Exercise: choosing among crystals that contain lanthanum by formation energy

Problem: 10 crystals that contain lanthanum are candidates for a formation energy of -2.494 eV/atom, within 0.040 eV/atom. We calculate them one by one with SevenNet-0 in SevenNet 0.13.0.

From earlier calculations, the candidates have the following values of volume per atom.

```
candidate  structure  volume per atom (Å³)
La2ZrFeS6      Fm-3m                20.599
LaLuO3         P-3m1                14.496
LaY2AlO6          R3                13.912
LaGaO3          Pnma                12.238
La2Y2N3F3         Pm                17.376
Ba2LaRuO6        R-3                16.138
LaTaO4         P-4m2                12.452
LaSbO4        Cmc2_1                14.061
La2ScAlO6        R-3                12.312
LaTaSn2O6        R-3                15.896
```

For crystals that contain lanthanum, earlier results show that those with a larger volume per atom mostly have a higher formation energy, so the choice follows volume per atom. The search begins with LaY2AlO6, giving -3.279 eV/atom. Too low, so the next pick has a larger volume per atom: La2Y2N3F3, 17.376 Å³, giving -2.474 eV/atom. This crystal meets the tolerance and ends the search.